**Choice of the share of Pb replaced by Bi for a wanted density of states near the Fermi level in GePb (zinc blende)**

The share of Pb replaced by Bi is sought at which the density of states near the Fermi level of GePb (zinc blende) reaches 0.250 states/eV per atom, within 0.005 states/eV per atom. This is answered by calculations with r2SCAN in VASP. Only the settings 0, 6.25, 12.5 and 25 % are available for runs.

At 6.25 %, a first value of 0.159 states/eV per atom is obtained. The value is too low. Which way to go cannot be told from one run. A second run at 0 % gives 0.154 states/eV per atom. The wrong way was taken. The search turns back, to 12.5 %. There, 0.187 states/eV per atom is found. The last change helped, but not enough. So the search goes further, to 25 %. There, 0.250 states/eV per atom is found. The result is close enough to 0.250 states/eV per atom, and the search is complete.